# Screening of crystals of space group C2/c for band gap

Which of 12 crystals of space group C2/c has a band gap of 1.91 eV, to within 0.20 eV? To answer this, the band gap is calculated for individual candidates in turn, using PBE in VASP.

For each candidate, the mean nearest-neighbour distance is already known from previous calculations and is listed below.

```
candidate  mean nearest-neighbour distance (Å)
NaGaSi2O6                               1.7408
Li5TiP3                                 2.4462
CdNiSi2O6                               1.7392
YMn2O4                                  2.0218
Zr2HfCN2                                2.2848
AuSbO4                                  1.9837
KNiS2                                   2.4444
HfNbC2                                  2.2649
CO2                                     1.3805
MgZnGe2O6                               1.8194
LiAuO2                                  2.0021
Mg2Zn                                   2.9185
```

Within crystals of space group C2/c, earlier results show a smaller band gap for most of those with a larger mean nearest-neighbour distance. This serves as a guide in choosing among the candidates. Starting with KNiS2, the calculation yields a band gap of 0.00 eV. To raise the result, the next crystal has a smaller mean nearest-neighbour distance: YMn2O4, at 2.0218 Å. Its calculation gives 0.69 eV. Since the result falls short of the target, the next candidate should have a smaller mean nearest-neighbour distance. This is MgZnGe2O6 (1.8194 Å), which gives 2.37 eV. From a straight line through the previous two results, the target should lie at a mean nearest-neighbour distance of about 1.8748 Å. The nearest remaining crystal, AuSbO4 at 1.9837 Å, gives 1.87 eV. The search is therefore complete, with this crystal as the result after four runs.